At which biaxial strain in the (11-20) plane does the volume per atom of LiAlO2 (R-3m) come to 8.286 Å³, within 0.020 Å³? I used PBEsol calculations in Quantum ESPRESSO to find out. The answer has to come from runs at -0.8, 0, +0.8 and +1.6 %, as I cannot run at any other setting.

A first calculation at -0.8 % gives 7.955 Å³. So far the value is too low. Since stretching a crystal usually gives it more volume, I moved to 0 %, which gives 8.064 Å³. A straight line through the two latest runs points to about +1.63 %. The nearest available setting is +1.6 %, where I obtained 8.289 Å³. The result meets the target of 8.286 Å³ within the tolerance, so the search ends after three runs.